# Determination of the biaxial strain in the (010) plane at which MgGeO3 (Cmcm) attains a target minimum optical phonon frequency

For MgGeO3 (Cmcm), the biaxial strain in the (010) plane giving a minimum optical phonon frequency of 121.9 cm⁻¹, with a tolerance of 0.1 cm⁻¹, was searched for. The calculations were carried out at the PBEsol level using the unnamed code. For this search, computations are limited to the settings -2, -1, 0, +1 and +2 %.

The first run, at 0 %, gave 121.3 cm⁻¹.

With the value below the target and only one run available, a second point was required. At +1 %, 120.9 cm⁻¹ was obtained.

The value moved away from the target with the last step. A run at -1 %, on the opposite side, gave 121.6 cm⁻¹.

A straight line through the last two runs reaches the target at about -1.9 %. The nearest available setting, -2 %, was used next and gave 121.9 cm⁻¹.

The tolerance is met, and the search is concluded with four runs in total.